The question is which of 13 crystals of space group Fm-3m has a longitudinal speed of sound equal to 7.14 km/s to within 0.07 km/s. Candidates are calculated one after another with SevenNet-l3i5, using SevenNet 0.13.0.

The candidates and their volume per atom, as obtained in earlier calculations:

```
candidate  volume per atom (Å³)
Sr2TiPbO6                 13.94
Ba2ZrPbO6                 15.89
Ba2MgTeO6                 13.97
Ba2TiNbO6                 13.74
LaScAl2O6                 10.42
Ba2TiPbO6                 14.74
Ba2HfPbO6                 15.61
Y6Al2O                    24.30
AlMo3                     15.50
LaLuAl2O6                 10.53
Fe3W                      12.61
KLiTa2O6                  12.76
HfZnF6                    16.67
```

The choice is guided by earlier results for crystals of space group Fm-3m: in these, the longitudinal speed of sound is mostly lower where the volume per atom is larger. The first candidate is HfZnF6. Its longitudinal speed of sound is 5.34 km/s. Below target. Selecting a smaller volume per atom: LaScAl2O6, volume per atom 10.42 Å³, result 8.19 km/s. Joining the last two results by a straight line gives a volume per atom of about 12.72 Å³ for the target. The closest candidate left is KLiTa2O6, at 12.76 Å³, which yields 7.14 km/s. This crystal is the one sought, and the search ends.